### Screening crystals of space group P-1 by density

This search goes through 17 crystals of space group P-1 to find one with a density of 5.34 g/cm³ within 0.10 g/cm³. Candidates are calculated one by one using PBE in VASP 6.6.1. For every candidate, the mean atomic mass is known beforehand and listed here.

| candidate | mean atomic mass (u) |
|---|---|
| CaAl2Ga2O7 | 28.79 |
| LiMn2CuO4 | 30.54 |
| RbSb2S4 | 65.32 |
| AgGeF6 | 36.81 |
| Hf2TiNbO8 | 52.15 |
| BiSbP2O10 | 39.48 |
| Li2BiAsF12 | 32.86 |
| Sc2Al3GaN6 | 27.05 |
| CuWS4 | 62.60 |
| Li3InMo2As2O14 | 31.88 |
| V2CdP4O14 | 26.77 |
| Na2NiH4Se2O10 | 22.45 |
| ScAl2Ga2N5 | 30.84 |
| Cd2CoNiSb8 | 109.71 |
| BaFe2P2O8 | 33.77 |
| Si2GeSnO8 | 31.29 |
| V4AgBiO12 | 39.59 |

We can use a trend from earlier results here. For crystals of space group P-1, those with a higher mean atomic mass mostly also have a higher density. Our first candidate, V2CdP4O14, gives a density of 3.59 g/cm³. That is too low, so we move to a crystal with a higher mean atomic mass: CuWS4, at 62.60 u. It gives 5.35 g/cm³. This is the one we were looking for, found after two runs.